You wanted to know at which pressure KLuAg8Sb4 (C2/m) has a density of 8.73 g/cm³, to within 0.04 g/cm³. I ran PBE in the unnamed plane-wave code at several settings to find out. For the setting itself, the options are limited to 0, 1.5, 3, 4.5 and 6 GPa.

The run at 0 GPa came first, with 8.12 g/cm³. With the current value too low, and given that pressure raises the density, the sensible next step was 3 GPa. It produced 8.55 g/cm³. Drawing a straight line through the last two results puts the target near 4.3 GPa, so I went to the closest setting, 4.5 GPa, and got 8.74 g/cm³. Since that falls inside the tolerance, no further runs were needed. In total it took three runs.

I have put every run mentioned above into the table below, listed in the order they were carried out.

\begin{tabular}{lr}
\hline
pressure (GPa) & density (g/cm³) \\
\hline
0 & 8.12 \\
3 & 8.55 \\
4.5 & 8.74 \\
\hline
\end{tabular}